Screening crystals that contain phosphorus for minimum direct gap

Among 8 crystals that contain phosphorus, one with a minimum direct gap of 0.712 eV within 0.030 eV is sought. Candidates are calculated one after another using RPBE+D3 in GPAW.

Earlier calculations give the formation energy of each candidate, as listed in the following table.

```
candidate          formation energy (eV/atom)
GaP (zinc blende)                      -0.440
GaP (wurtzite)                         -0.431
GaP (R-3m)                             -0.330
GePbP2 (P3m1)                           0.073
Ga3As2P (Imm2)                         -0.386
SnPbP2 (P3m1)                           0.035
SiPbP2 (P3m1)                           0.018
AlP (R-3m)                             -0.369
```

Earlier results for crystals that contain phosphorus show that those with a higher formation energy mostly have a smaller minimum direct gap. This trend guides the choice of candidates.

1. Calculated first, GaP (zinc blende) has a minimum direct gap of 1.682 eV.
2. Since the result is too high, SnPbP2 is chosen next for its higher formation energy (0.035 eV/atom). Its calculation yields 0.728 eV.

The result matches the target of 0.712 eV within the tolerance, so this is the crystal that was looked for.